# The uniaxial stress of ZnCd4TeSe4 (R3m) as a function of strain along [0001] under uniaxial stress

At which strain along [0001] under uniaxial stress does ZnCd4TeSe4 (R3m) reach a uniaxial stress of 1.21 GPa, within 0.10 GPa? We answer this with PBE calculations in SIESTA. Runs can only be done at -2, -1, +1 and +2 %.

We start at −2 % and obtain −1.09 GPa. It is known that more stretching needs more tensile stress. As the current value is too low, the search moves to −1 % and obtains −0.55 GPa. From a straight line through the two latest results, the target should lie near +2.3 %. The closest setting, +2 %, gives 1.19 GPa. The search ends at +2 % with 1.19 GPa, after three runs.